The goal is to find the biaxial strain in its plane that gives ZnCdP2S6 (single layer) an ionisation energy of 6.34 eV, within 0.01 eV. Calculations with PBE in CP2K 2026.2 are used for this. Results can be computed for -2, -1, 0, +1 and +2 %, but not for any other setting.

At -2 %, the first run gives 6.11 eV.

The first result, taken at the outermost setting, was under the target. The search can only move one way from there, so 0 % followed, giving 6.23 eV.

Following a straight line through the last two points, the target lies near +1.8 %. The next run is therefore at +2 %. It gives 6.33 eV.

This result is within the tolerance of the target. The search ends here.